Exercise: setting the uniaxial stress of AlCuO2 (R-3m) by changing the strain along [0001] under uniaxial stress

Using PBEsol in GPAW, we search for the strain along [0001] under uniaxial stress at which the uniaxial stress of AlCuO2 (R-3m) equals −11.267 GPa within 1.000 GPa. Keep in mind that runs exist for -2, -1, +1 and +2 % only.

We start at +2 % and get 10.183 GPa. We move to −1 %, since the value so far is too high and more stretching needs more tensile stress. This run gives −5.378 GPa.

A straight line through the last two runs reaches the target at about −2.1 %. The nearest available setting is −2 %, which gives −10.903 GPa. That is close enough to the target of −11.267 GPa, and we stop after three runs.